Minimum direct gap of ZrO2 (P4_2/nmc) tuned by biaxial strain in the (001) plane

Calculations with PBE in FLEUR were used to find the biaxial strain in the (001) plane that brought the minimum direct gap of ZrO2 (P4_2/nmc) to 4.259 eV, within 0.020 eV. Settings available for the runs: -2, -1, 0, +1 and +2 %. Nothing in between could be run.

The first run, at +2 %, gave 3.763 eV. The first run had used a setting at one end of the range, and its result was too low. Only settings on one side were left, so +1 % came next. It gave 3.970 eV. The last two results, joined by a straight line, put the target near -0.4 %. The next run was at 0 %, the closest available, and gave 4.118 eV.

Fitting a straight line to the last two runs gave about -1.0 %. The closest setting on hand, -1 %, was run next and gave 4.186 eV. A linear estimate placed the target at about -2.1 %. The run was made at -2 % instead, as the nearest possible setting, and gave 4.255 eV. The result lay within the tolerance, so the search stopped there.